# Biaxial strain in the (0001) plane as a handle on the minimum direct gap of KAs4IO6 (P6/mmm)

The question here is which biaxial strain in the (0001) plane brings the minimum direct gap of KAs4IO6 (P6/mmm) to 3.175 eV, with a tolerance of 0.020 eV. The runs were done with SCAN in GPAW. We took the structures as relaxed with PBE and did not relax them again. Runs are possible only at the following settings: 0, +0.5, +1 and +1.5 %.

The first run, at 0 %, gives 3.245 eV.

Since the first run already used a setting at the edge of the range and gave too high a value, only one direction is left. The run with +1 % gives 3.024 eV.

From the last two runs, a linear estimate places the target at about +0.32 %. At +0.5 %, the nearest available setting, we obtain 3.133 eV.

No setting meets the target of 3.175 eV. The neighbouring settings 0 % and +0.5 % give results on either side of it, but neither falls within the tolerance. The closer one is +0.5 %, with 3.133 eV. A straight line between the two results reaches the target at about +0.31 %.

The following table gives each of these runs in turn, from first to last.

| strain (%) | minimum direct gap (eV) |
|---|---|
| 0 | 3.245 |
| 1 | 3.024 |
| 0.5 | 3.133 |